The aim here is to find the biaxial strain in its plane at which the minimum direct gap of SiP (single layer) equals 2.090 eV to within 0.030 eV. The calculations use LAK as implemented in VASP 6.6.1. Calculations are available only at -2, -1, 0, +1 and +2 %.

A first calculation at 0 % yields 2.318 eV. A value above the target after one run leaves the direction open, so the next run is placed at -1 %. The result is 2.468 eV. Reversing the direction of the last step, the next run at +1 % gives 2.205 eV. A linear estimate from the last two runs places the target near +1.9 %. The closest setting that can be used is +2 %, and it yields 2.095 eV. This lies within the tolerance, and the search ends after four runs.

The table below lists all runs described above in the order in which they were carried out.

```
strain (%)  minimum direct gap (eV)
0                             2.318
-1                            2.468
1                             2.205
2                             2.095
```